## On the pressure required for a prescribed volume per atom of Se (P3_221)

The target is a volume per atom of 23.489 Å³ for Se (P3_221), within 0.060 Å³. The corresponding pressure is located by a sequence of PBE+D3(BJ) calculations in VASP. The set of settings at which runs are possible is limited to 0, 0.5, 1 and 1.5 GPa.

Starting at 0 GPa, the calculation returns 24.431 Å³. The current value is too high. It is known that pressure lowers the volume per atom. The search therefore moves to 1 GPa, which yields 23.528 Å³. This value meets the target of 23.489 Å³ within the tolerance, and no further run is needed.